At which share of Se replaced by S does the volume per atom of BiSbTe2Se (R3m) reach 29.878 Å³, within 0.080 Å³? I answer this with LDA calculations in SIESTA. Runs are available at 0, 33.3, 66.7 and 100 % and at no other setting.

I start at 100 % and get 28.938 Å³. Because the first setting was already the last one available in its direction, a value that is too low leaves me with one side to search. I pick 66.7 % and obtain 29.329 Å³.

By a straight line through the two most recent points, the target lies at about 20 %. At 33.3 %, the closest setting I can use, I get 29.729 Å³. The direction is right but the step was not large enough. I continue to 0 % and obtain 30.126 Å³. Neither 0 % nor 33.3 % gives a result within the tolerance, although they are neighbours and 29.878 Å³ lies between their results. There is no setting in between to try. The closest is 33.3 %, at 29.729 Å³, and a straight line between the two results suggests about 21 %.